We require the pressure that brings the lattice parameter c of YGeSbS4 (I-4m2) to 10.769 Å (tolerance 0.010 Å). Runs were made with UPET at the PET-MAD-S 1.6 level. Runs are limited to 0, 1, 2 and 3 GPa, and no intermediate settings are available.

The initial run was made at 0 GPa and gave 10.905 Å. The result stands too high, and pressure usually shortens the lattice parameters. On that basis 1 GPa is chosen next and gives 10.831 Å. A straight line through the last two runs suggests 1.8 GPa. The nearest setting that can be used is 2 GPa, giving 10.763 Å. That lies within tolerance, and no further runs are needed.